# The pressure that gives BeSe (NiAs type) a chosen change in volume per atom

The target is a change in volume per atom of -5.265 % for BeSe (NiAs type), with a tolerance of 0.200 %. The setting varied is the pressure. Each run uses HSE06 in VASP. The set of possible settings was limited to 2, 4, 6 and 8 GPa.

At 4 GPa, the calculation yields -3.749 %. The target is lower than this. A second point at 2 GPa is taken to find the direction. It returns -1.963 %. By a linear estimate, the target lies at roughly 5.7 GPa. The run is made at 6 GPa, the nearest available setting. It returns -5.382 %. The result is within the tolerance. No further runs are needed.

The runs described above are summarised here in the order in which they were performed.

| pressure (GPa) | change in volume (%) |
|---|---|
| 4 | -3.749 |
| 2 | -1.963 |
| 6 | -5.382 |